Finding the biaxial strain in the (001) plane at which ZrN (rock salt) reaches a target Fermi velocity

Finding the biaxial strain in the (001) plane at which the Fermi velocity of ZrN (rock salt) is 10.605 ×10⁵ m/s, within 0.020 ×10⁵ m/s, took several SCAN calculations in VASP 6.6.1, which I describe below. I should add that I can only run the calculations at -3, -1.5, 0, +1.5 and +3 % and at nothing in between.

At 0 %, the first calculation came out at 10.521 ×10⁵ m/s.
It was too low, and without a second point I had no idea which way to go, so I ran +1.5 % as well, giving 10.252 ×10⁵ m/s.
That step went the wrong way, so I tried -3 %, on the other side, which gave 10.650 ×10⁵ m/s.
The results at -3 % and 0 % lie on either side of the target, so I ran -1.5 %, which sits between them. It came out at 10.608 ×10⁵ m/s.
Since this lies within the tolerance, the search was complete after four runs.
Interpolating between the runs, exactly 10.605 ×10⁵ m/s would be reached at about -1.45 %.